For ZnGeN2 (R3m), we seek the thickness of a film with (11-20) faces giving a minimum direct gap of 0.62 eV, with a tolerance of 0.02 eV, from r2SCAN calculations carried out in the unnamed plane-wave code. Calculations are available only at 4.8, 6.4, 8.1 and 9.7 Å.

Starting at 9.7 Å, we obtain 0.54 eV. At the extreme setting the first result was too low, which leaves settings on one side only. The next run, at 6.4 Å, gave 0.99 eV. The runs at 6.4 Å and 9.7 Å enclose the target. We therefore choose 8.1 Å, between them, which gives 0.62 eV. This result lies within the tolerance, which ends the search after three runs.